Calculations with PBEsol in Quantum ESPRESSO determine at which biaxial strain in the (0001) plane the elastic constant C11 of Al2AsP (P3m1) comes to 129 GPa within 2 GPa. The available settings are limited to 0, +1.2, +2.4 and +3.6 %.

We start at 0 % and obtain 140 GPa.
The result at the extreme setting exceeds the target, which leaves settings on a single side. Of these, +1.2 % is the next to run, and it returns 132 GPa.
We extend the step to +2.4 %, since the last change is in the right direction but insufficient. The result is 124 GPa.
No setting meets the tolerance. The target of 129 GPa lies between the results for +1.2 % and +2.4 %, which are neighbouring settings, but neither result falls within the tolerance. The closer of the two is +1.2 %, with 132 GPa. A linear interpolation between the two results reaches the target at about +1.6 %.